At what pressure does Y2GaAg (P4/mmm) reach a mean nearest-neighbour distance of 3.0688 Å, within 0.0040 Å? I worked it out with PET-OMat-S calculations in UPET 0.3.1. Keep in mind that I can only compute at 0, 1.5, 3 and 6 GPa.

At 0 GPa the first calculation gives 3.1130 Å. So far the value is too high. We know that pressure usually brings the atoms closer together, so the next setting I tried was 1.5 GPa. It gave 3.0895 Å.

From a linear estimate on the last two runs, the target should be at about 2.8 GPa. I went with 3 GPa, the nearest option, and it gives 3.0682 Å. That falls inside the tolerance, and the search took three runs in total.